The mean nearest-neighbour distance of MnFe2Ni5 (C222) as a function of biaxial strain in the (001) plane

We seek the biaxial strain in the (001) plane for which the calculated mean nearest-neighbour distance of MnFe2Ni5 (C222) equals 2.430 Å within 0.001 Å. All runs use PBEsol in VASP 6.6.1. The setting can take only the values 0, +1, +2 and +3 %, and each run uses one of these.

The search starts at 0 %. The result there is 2.446 Å.

An extreme setting was used first, and the value it produced is above the target. Because no setting lies further out, the search proceeds inward to +2 %, which gives 2.431 Å. Since this value is within the tolerance, no further run is needed. In total, the search took two runs.